Using PBE in PySCF, we look for the thickness of a film with (111) faces at which AgSn2 (fluorite) has a surface energy of 0.363 J/m², give or take 0.005 J/m². The workflow supports runs at 3.9, 7.9, 11.8 and 15.7 Å and at no other settings.

The first run, at 11.8 Å, gives 0.410 J/m². Too high so far. Since one run gives no direction, we add a run at 3.9 Å and get 0.347 J/m². The target lies between the results at 3.9 Å and 11.8 Å, so we try 7.9 Å, which lies between them. It gives 0.366 J/m². With that, the result is within the tolerance and the search is done.